The task is to find a pressure for BeS (zinc blende). At that pressure, the band gap should be 2.53 eV, within 0.03 eV. Calculations with LDA in the unnamed code answer this. The settings at which a calculation may be performed are restricted to -2, -1, 0, 0.9, 2.1, 4.5, 9, 15, 22.5 and 30 GPa.

The first result is 2.82 eV. It comes from the run at 0 GPa. The value is above the target. The direction is not yet known. A second run at -2 GPa gives 2.87 eV. A straight line through the last two runs reaches the target at about 11.60 GPa. The nearest available setting is 9 GPa. It gives 2.64 eV. A linear estimate from the last two runs points to about 14.26 GPa. The run at 15 GPa is the nearest possible. Its value is 2.52 eV. This is within the tolerance. The search ends here.